At which biaxial strain in the (100) plane does the mean nearest-neighbour distance of Si5GeN8 (Pm) come to 1.7189 Å, within 0.0008 Å? I answered this with calculations using LDA in VASP 6.6.1. Only -2.25, -1.5, -0.75 and 0 % can be used as settings.

Starting at 0 %, I obtain 1.7337 Å. I found the value to be too high. As stretching a crystal usually moves its atoms apart, the next setting to try was −0.75 %, and it gave 1.7289 Å. Drawing a straight line through the two most recent results puts the target at roughly −2.31 %. The nearest setting I can use is −2.25 %. It gives 1.7184 Å. That is close enough to the target of 1.7189 Å, and no further runs were needed.